Calculations with MS2 in VASP were performed for one candidate at a time, to identify which of 13 crystals of space group I-4m2 has a band gap of 3.647 eV within 0.100 eV.

Earlier calculations give the following values of the volume per atom for the candidates.

\begin{tabular}{lr}
\hline
candidate & volume per atom (Å³) \\
\hline
AlGa2As3 & 22.7 \\
Cd3Hg2S5 & 25.7 \\
Y2AlInN4 & 12.7 \\
ScGeSbTe4 & 29.8 \\
Ga5In3Sb8 & 30.7 \\
AlSb2As3 & 27.7 \\
HfSi2GeO8 & 10.1 \\
Y2VAsO8 & 13.3 \\
Cd3Hg2Se5 & 28.9 \\
AlB2N3 & 7.2 \\
HfPtRuSi2 & 15.2 \\
Ge4Sn & 25.2 \\
VWO4 & 10.3 \\
\hline
\end{tabular}

Among crystals of space group I-4m2, a larger volume per atom has mostly gone with a smaller band gap in earlier results, and the selection was made accordingly. For Cd3Hg2Se5, the first candidate, the calculated band gap is 0.148 eV. Too low. Moving to a smaller volume per atom, the next candidate is AlB2N3 (7.2 Å³), which yields 3.615 eV. This crystal meets the criterion, and the search stops here.